# Which of the crystals that contain germanium has the wanted band gap

Among 8 crystals that contain germanium, we want one with a band gap of 1.894 eV, give or take 0.070 eV. The calculations use PBEsol+D3(BJ) in SIESTA 5.4.2 and treat one candidate per run. The relaxation of the structures was carried out with PBE, before the calculations reported here.

We already have the mean atomic mass for all candidates, as listed here.

```
candidate         mean atomic mass (u)
Si3Ge3N8 (Pm)                     29.6
Si2GeCO8 (P3)                     22.4
SiGe3O8 (P3m1)                    31.2
Na4SiGeSO5 (Cm)                   25.4
Na4SiGeS4O2 (Cm)                  29.4
GeSnC2 (P6_3mc)                   53.8
GeO2 (P6_3/mmc)                   34.9
SrCaGe (Pnma)                     66.8
```

The search is guided by a trend seen in earlier results for crystals that contain germanium. Those with a higher mean atomic mass mostly have a smaller band gap. We start with Si3Ge3N8, which gives 3.095 eV. The result is above the target. We move to a crystal with a higher mean atomic mass, GeO2 at 34.9 u, and obtain 1.879 eV. We have found a match in GeO2, at 1.879 eV, after two runs.